The question was which of 14 crystals that contain cadmium had a band gap of 2.320 eV, within 0.100 eV. It was answered by PBE calculations in GPAW with local orbitals, one candidate after another. The structures used here had first been relaxed with PBEsol.

The mean atomic mass of every candidate was already known and is listed below.

| candidate | mean atomic mass (u) |
|---|---|
| CdHgS2 (P-4m2) | 94.3 |
| Mg5Cd3S8 (Cmm2) | 44.7 |
| CaZnCd2F8 (Immm) | 40.2 |
| Mg5Cd3S8 (P222) | 44.7 |
| Cd2TeSe (R3m) | 107.8 |
| Cd6SeS5 (P-3m1) | 76.1 |
| Cd2TeSe (R-3m) | 107.8 |
| CdPbTe2 (R-3m) | 143.7 |
| MgZnCdO3 (P3m1) | 41.7 |
| CdSe (zinc blende) | 95.7 |
| Mg3Cd3TeS5 (P3m1) | 58.2 |
| Cd2TeSe (Cm) | 107.8 |
| SrHfCd4Sb4 (P2/m) | 120.3 |
| MnBe3CdAu3 (R3) | 98.2 |

For crystals that contain cadmium, earlier results indicated that the band gap is mostly smaller where the mean atomic mass is higher. This was used to pick candidates.

1. The search started from Mg3Cd3TeS5, which gave 0.292 eV.
2. The result was below the target, and the next candidate was chosen with a lower mean atomic mass. This was CaZnCd2F8 (40.2 u), which gave 3.467 eV.
3. Since the value was too high, Mg5Cd3S8 (Cmm2) was calculated next, as its mean atomic mass of 44.7 u was higher. The result was 2.329 eV.

This was the crystal that had been looked for, and the search ended after three runs.